**Selecting among crystals of space group R3 by their density of states near the Fermi level**

This page records a search among 12 crystals of space group R3 for a density of states near the Fermi level of 0.64 states/eV per atom (tolerance 0.01 states/eV per atom). Each candidate was calculated individually with r2SCAN as implemented in VASP. Before these calculations, all structures were relaxed with PBEsol.

The following table gives the previously known mean atomic mass for every candidate.

```
candidate,mean atomic mass (u)
ScTi2BiO6,45
Cr2GaCuSe6,71
Ru3WGe4,97
Co3RuSi3Ge,54
Pd3RuSi3Ge,72
Hf3Nb3SnSb,132
TiMn2BiO6,46
Si7C,26
InNi2BiO6,54
Fe3PdPt3,123
ScFe2BiO6,46
FeCo2NiS6,42
```

For crystals of space group R3, earlier results indicate that the density of states near the Fermi level is mostly higher where the mean atomic mass is higher. The choice of candidates follows this tendency.

The first candidate is Cr2GaCuSe6, whose density of states near the Fermi level comes out as 0.35 states/eV per atom. To raise the result, a candidate with a higher mean atomic mass is needed. Ru3WGe4, at 97 u, gives 0.64 states/eV per atom. This is the crystal that was looked for, and the search concludes after two runs.